Problem: at which biaxial strain in the (0001) plane does the electronic permittivity of SiC (R3m) reach 7.153, within 0.008? We answer this with PBEsol calculations in VASP. Calculations are available only at the following settings: -1.2, 0, +1.2 and +2.4 %.

At 0 %, the first result is 7.199.

The value is too high, but one result does not show the direction. A second run at +1.2 % gives 7.255.

From a linear estimate based on the last two results, the target lies near -1.0 %. At -1.2 %, the closest setting, the result is 7.156.

That value lies close enough to the target of 7.153, and the search stops after three runs.